The question here is at which volume per atom the band gap of AgCl (CsCl type) reaches 0.52 eV, within 0.01 eV. Calculations with PBEsol in the unnamed code answer it. Since the calculations can only be done at 17.004, 17.497, 17.989, 18.482 and 19.961 Å³, the question really comes down to which of these settings gets closest.

The first run, at 17.497 Å³, gives 0.49 eV.

This is below the target. With only one point it is not clear in which direction to move, so I tried 17.004 Å³ next, which gives 0.53 eV.

That is within the tolerance, so the search stops here.